My aim was to find the strain along [0001] under uniaxial stress for which the Fermi velocity of Hg (P6/mmm) comes to 10.69 ×10⁵ m/s with an accuracy of 0.05 ×10⁵ m/s. I did this with r2SCAN in GPAW. Only -1.6, -0.8, 0, +0.8 and +1.6 % could be used as settings in my runs.

I started at −1.6 % and got 10.89 ×10⁵ m/s. Since I had started at one end of the range and the result was too high, I could only move in one direction. I chose −0.8 % next, and it gave 10.68 ×10⁵ m/s. The result is within the tolerance, which ended the search after two runs. Between the runs, the value should pass exactly 10.69 ×10⁵ m/s at about −0.838 %, according to an interpolation.